Calculations with PBE in GPAW determine at which biaxial strain in the (0001) plane the mean nearest-neighbour distance of HfWN2 (P-6m2) comes to 2.1835 Å within 0.0020 Å. The available settings are limited to -2.4, -1.2, 0, +1.2 and +2.4 %.

The first run, at +2.4 %, gives 2.2129 Å.

So far the result is too high. From physics, stretching a crystal usually moves its atoms apart. This points to +1.2 %, and the run gives 2.2031 Å.

The last two runs define a straight line that meets the target at about -1.2 %. We therefore calculate at -1.2 %, the nearest option, which gives 2.1849 Å.

The result meets the target of 2.1835 Å within the tolerance, so the search stops after three runs.